Question: for which share of Ca replaced by Zn is the density of CaTe (NiAs type) equal to 5.307 g/cm³, within 0.080 g/cm³? I settle it with calculations at the PBEsol level in VASP. Only the following settings can be computed: 0, 33.3, 50, 83.3 and 100 %.

At 33.3 % I obtain 5.053 g/cm³. This is too low, and one run does not tell me which way to go, so I try 0 %. It gives 4.402 g/cm³.

The straight line through the last two runs crosses the target at about 46 %. I therefore calculate at 50 %, the nearest setting, which yields 5.448 g/cm³. No setting meets the tolerance. 33.3 % and 50 % are neighbours and bracket the target of 5.307 g/cm³, yet both miss it. I take 50 % as the closest, with 5.448 g/cm³, and note that linear interpolation puts the target at about 44 %.